Starting from 14 crystals of space group P-43m, candidates were calculated one by one with SevenNet-l3i5+D3(BJ) in SevenNet to find one with a lattice parameter a of 6.5712 Å, within 0.0800 Å.

The following table lists the mean atomic mass of each candidate, which was known before any calculation.

| candidate | mean atomic mass (u) |
|---|---|
| CdHg3Te4 | 153.07 |
| Ga3AlN4 | 36.52 |
| La4ZnAs4O | 93.67 |
| GaAl3N4 | 25.84 |
| MgBe3Te4 | 70.22 |
| ZnPb3Te4 | 149.67 |
| Mg3CdO4 | 31.17 |
| Be4S3O | 18.53 |
| Al3BP4 | 26.96 |
| Cd3HgTe4 | 131.03 |
| GaIn3N4 | 58.78 |
| MgCd3O4 | 53.19 |
| Ga3InN4 | 47.50 |
| Zn3PbTe4 | 114.22 |

For crystals of space group P-43m, earlier results indicated that the lattice parameter a is mostly larger where the mean atomic mass is higher. This was used to pick candidates. Be4S3O was taken as the first candidate. Its lattice parameter a was 4.5490 Å. To raise the value, a higher mean atomic mass was needed. Cd3HgTe4, with a mean atomic mass of 131.03 u, came next and gave 6.5334 Å. With this, the crystal matching 6.5712 Å had been found, after two runs.